**Screening cadmium-doped crystals that contain gallium for a target change in volume per atom**

This memo reports a search among 10 cadmium-doped crystals that contain gallium for one with a change in volume per atom of 0.78 %, to within 0.06 %. Candidates are calculated one after another with PBEsol using the unnamed code.

Earlier calculations give the distance to the site's neighbours for every candidate, as listed below.

```
candidate    crystal structure                      defect  mean distance to neighbours (Å)
Al3GaO6                     R3  Cd-doped, cell of 40 atoms                            2.181
Al3Ga2Sb5                   C2  Cd-doped, cell of 30 atoms                            2.754
YGaO3                   P6_3cm  Cd-doped, cell of 30 atoms                            2.175
GaAlP2                    P3m1  Cd-doped, cell of 36 atoms                            2.489
AlGa3As2P2                  Cm  Cd-doped, cell of 32 atoms                            2.545
YScGaN3                   P3m1  Cd-doped, cell of 24 atoms                            2.354
Ga2In5As5P2                R3m  Cd-doped, cell of 56 atoms                            2.548
AlGa7Pt4                 P-43m  Cd-doped, cell of 48 atoms                            2.724
Al4Ga3P7                   R3m  Cd-doped, cell of 42 atoms                            2.499
Zr3Nb2Ga3             P6_3/mcm  Cd-doped, cell of 32 atoms                            2.916
```

Guided by earlier results for cadmium-doped crystals that contain gallium, where a larger distance to the site's neighbours mostly came with a smaller change in volume per atom, the search picks candidates accordingly. Cd-doped Al3Ga2Sb5 was calculated first and gives 0.88 %. Next, Cd-doped Zr3Nb2Ga3, picked for its larger distance to the site's neighbours of 2.916 Å because the last value was too high. It returns 0.80 %. The crystal meets the requirement, so no further candidates are checked. Total: two runs.